Using PBE in VASP 6.6.1, we looked for the biaxial strain in the (100) plane at which the in-plane stress of Hf4NbN5 (I4/mmm) comes to -12.55 GPa, allowing a deviation of 1.00 GPa. Calculations are available only at -2.4, -1.2, +1.2 and +2.4 %, so the answer is limited to these settings.

The search began at +1.2 %, where the value is 5.87 GPa. It is known that more stretching needs more tensile stress. As the value so far is too high, the search turned to -1.2 %, where the result was -6.16 GPa. By a linear estimate from the last two results the target lies near -2.5 %, so the next run was at -2.4 %, the closest available, giving -13.17 GPa. This lies within the tolerance around the target of -12.55 GPa, so the search ends after three runs.